This section asks what strain along [110] under uniaxial stress brings the maximum zone-centre phonon frequency without LO shift of GaCo (CsCl type) to 233 cm⁻¹. A tolerance of 1 cm⁻¹ applies, and the calculations use PBE in GPAW. No settings other than -3.6, -2.4, -1.2 and 0 % can be run.

The first setting tried is −2.4 %. It gives 242 cm⁻¹. The result lies above the target. A single run gives no direction, so the next run is at −3.6 %. This yields 246 cm⁻¹. The last two runs define a straight line that meets the target at roughly +0.3 %. The setting 0 % lies closest to this. It gives 233 cm⁻¹. This lies within the tolerance of the target, and the search ends.